### Finding a wanted shear modulus among crystals that contain molybdenum

The task is to find which of 10 crystals that contain molybdenum has a shear modulus of 258 GPa, within 8 GPa. The shear modulus is calculated for one candidate at a time, with PBEsol in the unnamed code. Earlier calculations supply the formation energy. The table gives it for every candidate.

| candidate | formation energy (eV/atom) |
|---|---|
| NbIr2Mo5 (P-4m2) | −0.1592 |
| AgMo3 (P4/mmm) | 0.4188 |
| NbCo6Mo (P-6m2) | −0.1668 |
| Rh5Mo (P-62m) | −0.1757 |
| V6Mo (R-3) | −0.0424 |
| TiTa4Mo5 (P4/mmm) | −0.1592 |
| V3MoN4 (P-6m2) | −1.1862 |
| Nb2Mo3N5 (P-6m2) | −0.8191 |
| Rh3Mo (Cu3Au type) | −0.2080 |
| TaMoN2 (P6_3/mmc) | −0.9453 |

Earlier results cover crystals that contain molybdenum. In them, a lower shear modulus usually accompanies a higher formation energy. That trend guides which candidate comes next.

1. First candidate: Rh3Mo. The calculation gives 169 GPa.
2. The result is too low. Next comes Nb2Mo3N5, with a lower formation energy of −0.8191 eV/atom. Its value is 201 GPa.
3. That is too low. The next candidate has a lower formation energy. It is V3MoN4, with a formation energy of −1.1862 eV/atom. It gives 275 GPa.
4. A straight line through the last two results puts the target at a formation energy of about −1.1019 eV/atom. Of the remaining candidates, TaMoN2 comes nearest, at −0.9453 eV/atom. It gives 263 GPa.

With 263 GPa, TaMoN2 is close enough to 258 GPa. The search ends here.